### Search over biaxial strain in the (001) plane for a wanted density of Ta2VC3 (Immm)

The question addressed is which biaxial strain in the (001) plane gives Ta2VC3 (Immm) a density of 12.21 g/cm³ to within 0.04 g/cm³. The answer comes from a series of r2SCAN calculations in GPAW. Runs are possible only at the following settings: -2.4, -1.2, 0, +1.2 and +2.4 %.

The first run, at 0 %, gives 11.81 g/cm³. The latest result is too low. The next setting is taken from the side indicated by the fact that stretching a crystal usually lowers its density, so the search proceeds to −2.4 %, where the value is 12.21 g/cm³. This result lies within the tolerance around the target of 12.21 g/cm³, so the search stops here after two runs.